The question addressed here is what biaxial strain in the (001) plane gives SiC (zinc blende) a band gap of 1.985 eV, to within 0.040 eV. Each step is a calculation with HSE06@PBE, carried out in GPAW. All structures were relaxed with PBEsol in an earlier step, and were not relaxed again for these calculations. The available settings are limited to 0, +1.5, +3 and +4.5 %.

The first run, at 0 %, gives 2.257 eV. The first run used a setting at one end of the available range, and its value was too high. Only settings on one side therefore remain, and the next is +3 %, which gives 1.756 eV. Drawing a straight line through the last two results puts the target near +1.6 %. At +1.5 %, the nearest setting available, the value is 1.999 eV. The setting +1.5 % gives 1.999 eV, which is close enough to 1.985 eV. This concludes the search, after three runs.